The goal is a minimum direct gap of 2.73 eV, within 0.09 eV. The candidates are 11 crystals of space group P6_3mc. We calculate them one after the other with r2SCAN, using the unnamed plane-wave code. For every candidate, the mean atomic mass is known in advance. Here it is.

\begin{tabular}{lr}
\hline
candidate & mean atomic mass (u) \\
\hline
HfSiO4 & 45 \\
SrPbO3 & 69 \\
Ga3InN4 & 48 \\
Ga2InP3 & 58 \\
ScAuC & 85 \\
AlGaInSb3 & 96 \\
Y2AlN3 & 41 \\
NaSnP & 58 \\
AlGaInAs3 & 73 \\
AlGaInP3 & 51 \\
AlGaInN3 & 42 \\
\hline
\end{tabular}

For crystals of space group P6_3mc, earlier results show that a higher mean atomic mass mostly goes with a smaller minimum direct gap. We use this to pick the next candidate.

First we calculate NaSnP. Its minimum direct gap is 1.56 eV. This is too low. So we pick a crystal with a lower mean atomic mass: AlGaInN3, with 42 u. It gives 1.33 eV. For AlGaInN3, the value went the wrong way. The rule of thumb does not hold here. The mean atomic mass is not the only factor. The search goes on. Since we fell short, the next choice is Y2AlN3, with a lower mean atomic mass of 41 u. Its result is 2.78 eV. This is the crystal we were looking for.